Which biaxial strain in the (001) plane gives In2Ag (I4/mcm) a basal-plane phonon-limited resistivity at 300 K of 9.38 μΩ cm, to within 0.06 μΩ cm? Runs with PBEsol in the unnamed plane-wave code settle the question. Only the settings -1, -0.5, 0, +0.5 and +1 % are available for runs.

A first calculation at 0 % gives 9.65 μΩ cm.
This lies too high. To learn which way the value moves, a second run at -1 % follows, giving 9.17 μΩ cm.
A linear estimate from the last two runs points to about -0.56 %. You take the closest setting, -0.5 %, and get 9.38 μΩ cm.
With this result the search is complete.